Which of 15 crystals with the wurtzite structure has a lattice parameter a of 4.048 Å, to within 0.050 Å? We calculate the lattice parameter a with PBE in GPAW, one candidate at a time.

We already have the mean atomic mass for all candidates. These values are listed here.

| candidate | mean atomic mass (u) |
|---|---|
| BAs | 42.87 |
| GaP | 50.35 |
| BeS | 20.54 |
| SiPb | 117.64 |
| CuSe | 71.26 |
| GaSb | 95.74 |
| NbN | 53.46 |
| GaBi | 139.35 |
| ZnTe | 96.49 |
| InSi | 71.45 |
| CdTe | 120.00 |
| WC | 97.93 |
| PdS | 69.24 |
| InAs | 94.87 |
| CuI | 95.22 |

Earlier results for crystals with the wurtzite structure show that those with a higher mean atomic mass mostly have a larger lattice parameter a. This guides the choice of the next candidate. For the first candidate, CuI, the calculation gives 4.310 Å. That is too high, so next we take a crystal with a lower mean atomic mass: InSi, whose mean atomic mass is 71.45 u. It gives 4.048 Å. Since the result lies within the tolerance, this is the crystal sought and no further candidates need checking.